Among 10 crystals that contain gallium, the aim is to find a crystal with a volume per atom of 11.5 Å³, within 0.4 Å³. Each candidate is calculated in turn, using PET-OMat-S in UPET. The following table lists the known mean atomic mass of each candidate.

| candidate | structure | mean atomic mass (u) |
|---|---|---|
| Sc3GaO6 | R3 | 30.06 |
| Ga3PN2 | P3m1 | 44.69 |
| AlGa2As2P | Imm2 | 57.87 |
| Al2Ga5InAs8 | Pm | 69.80 |
| GaIn4As4P | I4mm | 85.97 |
| GaCoCuAs | Pmn2_1 | 66.78 |
| Al2GaInP4 | Pm | 45.30 |
| Ga3Sb2As4P | R3m | 78.34 |
| GaInAsN | P3m1 | 68.37 |
| GaAlAs2 | P4/mmm | 61.64 |

Since, among crystals that contain gallium, the volume per atom has mostly been larger where the mean atomic mass is higher, the workflow takes this into account when choosing the next candidate.

Beginning with Al2GaInP4, the workflow obtains a volume per atom of 22.2 Å³.

This is too high, so the next candidate should have a lower mean atomic mass. The choice is Sc3GaO6, whose mean atomic mass is 30.06 u, and it gives 11.5 Å³.

This crystal satisfies the target within the tolerance, which ends the search after two runs.